The task is to set the pressure so that the density of Hf2GeSnO8 (Immm) is 8.154 g/cm³, give or take 0.020 g/cm³. We use PBEsol calculations in the unnamed code. The runs are limited to 0, 2.5, 5, 7.5 and 10 GPa.

At 0 GPa, the first run gives 8.028 g/cm³. It is known that pressure raises the density. The current value is too low, so the next setting was 2.5 GPa. This run gave 8.122 g/cm³. The last change was in the right direction. It was not enough, so we go on to 5 GPa. This gives 8.212 g/cm³. 2.5 GPa and 5 GPa are neighbouring settings. Their results enclose the target of 8.154 g/cm³. Still, both miss the tolerance. The nearer result is for 2.5 GPa, at 8.122 g/cm³. A straight line between them meets the target at about 3.4 GPa.